**Searching among single layers that contain chlorine for a given electron affinity**

Candidates from a set of 11 single layers that contain chlorine are calculated in turn, with HSE06 in VASP 6.6.1, until one has an electron affinity within 0.040 eV of 3.840 eV. All structures had been relaxed with PBEsol before these calculations.

The table lists the band gap of each candidate, taken from earlier calculations.

```
candidate,band gap (eV)
ZrSnN2Cl2,2.521
Bi2PICl2,1.899
MgHgCl4,4.177
CaCdCl4,5.672
GaCl3,5.535
AsCl3,3.891
Mg3Br5Cl,6.195
MnNi2Cl6,3.693
InCl3,5.495
Sb2PICl2,1.538
NiCl2,4.126
```

Previous results for single layers that contain chlorine relate the two properties. Those with a larger band gap mostly have a smaller electron affinity, and this directs the choice.

The first candidate is Mg3Br5Cl. Its electron affinity comes out as 1.998 eV.

This is too low, so a crystal with a smaller band gap is next: ZrSnN2Cl2, with 2.521 eV. It gives 5.285 eV.

A linear estimate places the target at a band gap of about 4.136 eV. Among those not yet calculated, NiCl2 comes closest with 4.126 eV. It yields 3.845 eV.

The search is complete. This crystal is the one that was looked for.